The task is to find the share of Ga replaced by Sn at which GaAg3 (R-3m) has a mean nearest-neighbour distance of 2.887 Å, within 0.002 Å, using PET-MAD-S 1.6 calculations in UPET. The search is confined to 0, 33.3, 66.7 and 100 %, as these are the only settings at which runs can be made.

To begin with, a calculation at 66.7 % yields 2.918 Å. This lies above the target. A second run at 0 % is needed to find the direction, and it gives 2.888 Å. That is within the tolerance, so the search ends after two runs.